Among 16 crystals of space group P2_1, one with a band gap of 3.7 eV is sought. The tolerance is 0.2 eV. Calculations run one by one with VASP and HSE06. The crystal structures had been relaxed beforehand with r2SCAN. For each candidate, the mean atomic mass is known in advance:

| candidate | mean atomic mass (u) |
|---|---|
| Zr2Se3S | 75 |
| Pt2Sb2PCl | 117 |
| ZrTiO4 | 34 |
| Pt2PN3 | 77 |
| Ge2PN3 | 36 |
| VPb2Se2ClO8 | 56 |
| SiP2C | 26 |
| Sn2PN3 | 52 |
| Pd2SiGe | 78 |
| TaAlO4 | 45 |
| SiGe4Sn | 73 |
| Pt2BiN3 | 107 |
| TiSiN2O | 24 |
| RuMoGe2 | 86 |
| Ru2SiGe | 76 |
| Ni2SiGe | 55 |

For crystals of space group P2_1, the mean atomic mass and the band gap tend to move in opposite directions. A higher mean atomic mass usually means a smaller band gap. The search uses this pattern.

Candidate one is Ru2SiGe. The calculated value is 0.7 eV. The target is higher. Hence TiSiN2O is tried, whose mean atomic mass is lower at 24 u. Its value is 3.8 eV. With this result the search is complete after two runs. This crystal is the answer.